For GaAlP2 (P-4m2) we are looking for the thickness of a film with (100) faces that gives a minimum direct gap of 1.57 eV, with a tolerance of 0.05 eV. The calculations use PBE in CP2K. Keep in mind that runs are possible only at 5.8, 9.7, 13.6 and 17.5 Å, and at no other setting.

A first run at 5.8 Å gives 0.68 eV. Since the first run sat at one end of the range and its value was already too low, there is only one direction left to go. So we move to 13.6 Å, which gives 1.45 eV. The last step helped but didn't go far enough. At 17.5 Å, further along, we get 1.59 eV. This is close enough to 1.57 eV, and we can stop after three runs.